The aim is a transverse strain of −0.255 % for TaNb2N3 (Amm2), within 0.050 %. The strain along [100] under uniaxial stress required is searched for with MACE-MPA-0 in MACE 0.3.16. No settings other than -2, -1, +1 and +2 % were considered in the runs.

The search is started at −2 %, which gives 0.541 %. It is known that a crystal that is stretched in one direction usually shrinks across it. As the current value is too high, −1 % is run next and gives 0.271 %. A straight line through the last two runs reaches the target at about +0.9 %. The nearest available setting, +1 %, gives −0.266 %. The target of −0.255 % is met within the tolerance, and the search is stopped.